Screening crystals of four elements by formation energy

Among 12 crystals of four elements, I looked for one with a formation energy of -0.976 eV/atom, within 0.070 eV/atom, calculating the formation energy with PBEsol in VASP for one candidate at a time.

The table below lists the mean atomic mass of each candidate, which was known beforehand:

```
candidate            mean atomic mass (u)
Al2B2PN3 (P3m1)                      18.6
BaMnSO2 (P4/mmm)                     51.3
Nb4VC2N3 (Cm)                        48.9
La4TiAs4C (P-6m2)                    91.5
MoSnPbC (Pmm2)                      108.5
Ti2WMoC2 (P3m1)                      66.6
Sn2P2IBr (Cm)                        84.4
CoCu4Ag2Rh (P4/nmm)                  79.0
HgPbAsBr (R3m)                      140.7
NaTaGeO5 (C2/c)                      44.6
ScGaIn2N4 (P3m1)                     50.0
Cd2Hg3Te4Se (Imm2)                  141.6
```

In earlier results for crystals of four elements, the mean atomic masses and formation energies mostly rise together, a higher mean atomic mass going with a higher formation energy. I used this when choosing among the candidates.

The search began with NaTaGeO5, which gave -2.374 eV/atom. That is too low, so I took a crystal with a higher mean atomic mass next: MoSnPbC, with a mean atomic mass of 108.5 u. It gave 0.766 eV/atom. Joining the last two results by a straight line suggests a mean atomic mass of about 73.0 u. I took CoCu4Ag2Rh (79.0 u), the nearest of those left, and obtained 0.222 eV/atom. To bring the value down, the next crystal needed a lower mean atomic mass. I took Nb4VC2N3, with 48.9 u, and the result was -0.973 eV/atom. This is the crystal I was looking for, so the search ends here.